Screening crystals that contain thallium for a target transverse speed of sound

Among 10 crystals that contain thallium, we look for one whose transverse speed of sound lies within 0.02 km/s of 1.08 km/s. The calculations use Quantum ESPRESSO 7.5 at the PBE level, one candidate at a time. Earlier calculations give the following values of volume per atom for the candidates.

| candidate | volume per atom (Å³) |
|---|---|
| CsTlBr2 (P-3m1) | 44.20 |
| TlCl (rock salt) | 34.61 |
| LaTl3 (Cu3Au type) | 29.44 |
| TlBr (rock salt) | 38.52 |
| YTl3 (Cu3Au type) | 27.12 |
| TlCl (zinc blende) | 46.57 |
| CsTlI2 (P-3m1) | 52.33 |
| TlCl (CsCl type) | 29.51 |
| Tl2SiF6 (Fm-3m) | 18.11 |
| MnTlF3 (cubic perovskite) | 15.91 |

The search draws on a trend seen in earlier results for crystals that contain thallium, where a larger volume per atom mostly comes with a lower transverse speed of sound. The calculation for YTl3, the first candidate, yields a transverse speed of sound of 1.23 km/s. The result lies above the target. We therefore move to a larger volume per atom and try TlCl (CsCl type) (29.51 Å³), which gives 1.09 km/s. That matches the target within the tolerance, and the search stops.